The task is to find, among 16 crystals that contain mercury, one whose volume per atom is 29.755 Å³ to within 1.000 Å³. Each candidate is calculated in turn with PBE+D3 in CP2K.

To guide the search, we use the mean atomic mass of each candidate, which is already available:

| candidate | mean atomic mass (u) |
|---|---|
| HgPbS2 (R3m) | 118 |
| CdHgTeSe (R3m) | 130 |
| HgCdSe2 (R3m) | 118 |
| Zn3CdHg2Se6 (Cm) | 99 |
| Ba2HgB2O6 (R-3m) | 54 |
| HgCdTe2 (P-4m2) | 142 |
| HgPbTe2 (P3m1) | 166 |
| HgSiO3 (R32) | 55 |
| NaAlHg2As2 (Ibam) | 100 |
| CdHg3Te4 (P-43m) | 153 |
| HgPbTe2 (R3m) | 166 |
| Zn3CdHg2S6 (Cm) | 75 |
| HgTe (zinc blende) | 164 |
| HgSe (wurtzite) | 140 |
| Hg4Te2SeS (Pm) | 146 |
| Hg2SeS (P3m1) | 128 |

Earlier calculations on crystals that contain mercury show that the volume per atom mostly increases with the mean atomic mass. This rule, which we apply only to crystals that contain mercury, guides the choice.

1. The first candidate is HgPbS2, and its volume per atom comes out as 24.005 Å³.
2. Since the value is too low, we look for a higher mean atomic mass. Hg4Te2SeS, at 146 u, gives 31.467 Å³.
3. A straight line through the last two results puts the target at a mean atomic mass of about 140 u. Of the remaining crystals, HgSe comes nearest (140 u), and it gives 29.668 Å³.

We have found the crystal we were looking for, which ends the search.